The maximum zone-centre phonon frequency without LO shift across crystals of space group R3m that contain phosphorus: a search for a set value

The aim is to identify, among 13 crystals of space group R3m that contain phosphorus, a crystal whose maximum zone-centre phonon frequency without LO shift is 694 cm⁻¹ within 10 cm⁻¹. Candidates are calculated sequentially with PET-OMAD-S, using UPET 0.3.1. For each candidate, the bulk modulus from earlier calculations is given in the following table.

| candidate | bulk modulus (GPa) |
|---|---|
| Ga4InAs2P3 | 68.8 |
| CdRuBiP | 71.7 |
| Ga2In2Sb3P | 47.2 |
| Ga3B2Sb2P3 | 83.4 |
| CdSnP2 | 59.1 |
| Al3In2As2P3 | 69.1 |
| In3BAs2P2 | 68.0 |
| TaNb2WP4 | 177.3 |
| In4AsP3 | 62.3 |
| Al3In2P5 | 74.8 |
| B5SbAs2P2 | 135.5 |
| LiAlPI | 20.3 |
| GaInAsP | 62.9 |

For crystals of space group R3m that contain phosphorus, earlier results indicate that the maximum zone-centre phonon frequency without LO shift is mostly higher where the bulk modulus is higher. This trend is used to select the next candidate.

The first calculation, for CdSnP2, gives 333 cm⁻¹. As the result lies below the target, B5SbAs2P2 is chosen next for its higher bulk modulus of 135.5 GPa. It yields 775 cm⁻¹. The result is too high. The next candidate therefore has a lower bulk modulus: Ga3B2Sb2P3, at 83.4 GPa, which gives 688 cm⁻¹. The target of 694 cm⁻¹ is met by Ga3B2Sb2P3, which gives 688 cm⁻¹.